### Volume per atom of KBr (rock salt) as a function of pressure

Which pressure brings the volume per atom of KBr (rock salt) to 32.0 Å³? We accept results within 0.3 Å³. Each run is done with UPET at the PET-OMat-S+D3(BJ) level. Runs can be done at 0, 1, 2 and 4 GPa and nowhere else. Any answer has to come from one of these settings.

We start at 0 GPa. The result is 35.4 Å³. So far the result is too high. From physics, pressure lowers the volume per atom. The next setting is chosen on the side this points to. 1 GPa gives 33.5 Å³. From a linear estimate, the target lies at about 1.8 GPa. We pick 2 GPa, the nearest available setting, and get 32.1 Å³. This value is close enough to the target of 32.0 Å³. The search took three runs.